The question is which of 9 films with (001) faces has a net spin moment per atom of 1.37 μB, within 0.03 μB. The net spin moment per atom is calculated for one candidate at a time with LDA in SIESTA. The crystal structures were relaxed beforehand with PBEsol.

The candidates and their densities of states near the Fermi level, as obtained in earlier calculations, are as follows:

| candidate | crystal structure | film | DOS within 0.2 eV of the Fermi level (states/eV per atom) |
|---|---|---|---|
| Co2NiCu2(001) | Immm | 6.2 Å | 1.6 |
| MnAlGe(001) | P4/nmm | 17.5 Å | 0.7 |
| Fe2Si(001) | I4/mmm | 13.2 Å | 1.0 |
| CoO(001) | – | 12 Å, Co at the surface | 1.7 |
| NiCu(001) | C2/m | 7.7 Å | 1.3 |
| Co2Ni3(001) | Immm | 6.1 Å | 1.3 |
| Fe2MoB4(001) | Immm | 12.5 Å | 0.6 |
| Co2NiPt(001) | – | 9 Å, Ni at the surface | 1.4 |
| MnGaFeAs(001) | P2_1 | 14.0 Å | 0.9 |

Among films with (001) faces, earlier results indicate that a higher density of states near the Fermi level usually goes with a larger net spin moment per atom. That trend is used to guide the search. For the first candidate, NiCu(001), the calculated net spin moment per atom is 0.10 μB. That is too low, so the next candidate should have a density of states near the Fermi level that is higher: CoO(001), with 1.7 states/eV per atom. It gives 1.38 μB. So CoO(001) is the answer, giving 1.38 μB, and the search needed two runs.